At what biaxial strain in the (11-20) plane does the strain normal to the plane of Y3Sc2GaN6 (P3m1) reach 0.5 %, to within 0.1 %? We answer this with calculations using MACE-MPA-0 in MACE. Calculations can only be run at the following settings: -1.6, -0.8, +0.8 and +1.6 %.

The first calculation is made at +1.6 % and gives -1.0 %. At this stage the value is too low. We know that a crystal that is stretched in a plane usually gets thinner across it, so we move to +0.8 % and obtain -0.5 %. A straight line through the last two runs reaches the target at about -0.80 %. The nearest available setting is -0.8 %, which gives 0.5 %. This is within the tolerance, so the search stops here.